We have 14 crystals that contain niobium. We look for one with a formation energy of −1.46 eV/atom, within 0.10 eV/atom. Each candidate is calculated separately with HSE06, using VASP.

The mean atomic mass is known in advance for each crystal. Here are the values.

| candidate | structure | mean atomic mass (u) |
|---|---|---|
| NbAlO4 | P2_12_12 | 30.65 |
| CaNbNO2 | P4mm | 35.80 |
| CsNbO3 | P4mm | 54.76 |
| LaNbS4 | C2/c | 60.01 |
| Sr2NbAlO6 | P4/mmm | 39.11 |
| LaNbO4 | C2/c | 49.30 |
| NbAu3Te3Se | R3m | 143.20 |
| Li3NbO4 | I-42m | 22.22 |
| KNaNb2O6 | Pmma | 34.39 |
| Nb6AlSn | Pm-3 | 87.89 |
| NbRuAs | half-Heusler | 89.63 |
| NbRuSb | half-Heusler | 105.25 |
| Nb2MoO8 | Cmm2 | 37.25 |
| NbCu3Se4 | I-42m | 74.93 |

Earlier results for crystals that contain niobium show that those with a higher mean atomic mass mostly have a higher formation energy. We use this to choose the next candidate.

For CaNbNO2, the first candidate, we get −2.38 eV/atom. We are too low. A crystal with a higher mean atomic mass should help. LaNbS4 has 60.01 u and gives −1.51 eV/atom. So this is the crystal we wanted. The search took two runs.